Finding the biaxial strain in the (10-10) plane that gives SiO2 (P6_222) a chosen minimum direct gap

The aim is to find the biaxial strain in the (10-10) plane at which SiO2 (P6_222) has a minimum direct gap of 5.741 eV, to within 0.010 eV. Each trial setting is calculated with PBEsol using VASP. Runs are available at -1, 0, +1 and +2 % and at no other settings.

A first calculation at 0 % returns 5.718 eV. The result is too low, but a single run says nothing about which way to go. A second run at +2 % gives 5.535 eV. Because the last step moved the result away from the target, we go the other way, to -1 %. The result is 5.774 eV. No setting reaches the target of 5.741 eV. It lies between the results for the neighbouring settings -1 % and 0 %, but neither is within the tolerance. The closest is 0 %, with 5.718 eV. A straight line between the two results would reach the target at about -0.4 %.

Below is a summary of all runs described in this section, in the order in which they were carried out.

<table>
<tr><th>strain (%)</th><th>minimum direct gap (eV)</th></tr>
<tr><td>0</td><td>5.718</td></tr>
<tr><td>2</td><td>5.535</td></tr>
<tr><td>-1</td><td>5.774</td></tr>
</table>